### Determination of the share of Na replaced by Li at which NaRhO2 (R-3m) attains a target longitudinal speed of sound

To locate the share of Na replaced by Li giving a longitudinal speed of sound of 5.786 km/s (within 0.030 km/s) for NaRhO2 (R-3m), a series of PET-OMAD-S calculations was run in UPET. The grid of settings comprised 0, 33.3, 66.7 and 100 % only.

Starting at 0 %, we obtained 5.918 km/s.

The starting run was made at the end of the available range, and its value was too high. Only settings on one side were left, and 33.3 % was tried next. It gave 5.772 km/s.

This lay close enough to the target of 5.786 km/s, and the search stopped after two runs.

Interpolation between the runs placed exactly 5.786 km/s at about 30.1 %.